For Pd2Si (antifluorite), we seek the biaxial strain in the (001) plane giving a volume per atom of 15.838 Å³, with a tolerance of 0.009 Å³, from PET-OMat-S calculations carried out in UPET. Calculations are available only at 0, +0.5, +1 and +1.5 %.

We begin at +1 %, which gives 15.760 Å³.

The value so far is too low. Since stretching a crystal usually gives it more volume, the next run used +1.5 %, which gave 15.835 Å³. The target of 15.838 Å³ is thus met within the tolerance, and the search stops here.